# The volume per atom of GaS (P6_3/mmc) as a function of the strain along [11-20] under uniaxial stress

For GaS (P6_3/mmc), the goal is a volume per atom of 22.33 Å³ within 0.02 Å³, and optB88-vdW calculations in SIESTA 5.4.2 are used to find the strain along [11-20] under uniaxial stress that achieves it. Because the runs could be performed only at 0, +1, +2 and +3 %, the search for the wanted value is restricted to these settings.

Starting at +2 %, the calculation returns 22.42 Å³. The value so far was too high. Because stretching a crystal usually gives it more volume, the next run used 0 %, which gave 22.21 Å³. From the last two runs, a linear estimate puts the target at roughly +1.1 %. At +1 %, the closest setting available, the result is 22.32 Å³. This lies within the tolerance, so the search ends here.